**Crystals that contain titanium screened by maximum zone-centre phonon frequency without LO shift**

Which of 10 crystals that contain titanium has a maximum zone-centre phonon frequency without LO shift of 409 cm⁻¹, within 40 cm⁻¹? We calculate the maximum zone-centre phonon frequency without LO shift with PET-OMat-S in UPET, one candidate at a time.

From earlier calculations, each candidate has a known volume per atom. The table collects them.

| candidate | volume per atom (Å³) |
|---|---|
| Ti2VW2N5 (I4mm) | 9.775 |
| TiFe6Si6 (P6/mmm) | 12.045 |
| TiMoH (Cm) | 11.488 |
| TiWSi2 (R-3m) | 16.113 |
| Y2MgTiS6 (P-6m2) | 23.557 |
| TiAlCoAg (Pmmm) | 14.759 |
| TiAl6W (P4/mmm) | 15.426 |
| TiNbInC (P-6m2) | 15.628 |
| SrTiCuH6 (F-43m) | 11.736 |
| Ti2CrN3 (I4/mmm) | 9.342 |

Among crystals that contain titanium, a larger volume per atom mostly goes with a lower maximum zone-centre phonon frequency without LO shift, according to earlier results. That helps us pick the next candidate. The first candidate is TiMoH. Its maximum zone-centre phonon frequency without LO shift comes out as 1770 cm⁻¹. The result is too high. We move to a larger volume per atom and take TiWSi2 (16.113 Å³). It gives 382 cm⁻¹. The search is over after two runs: this crystal is the one we were looking for.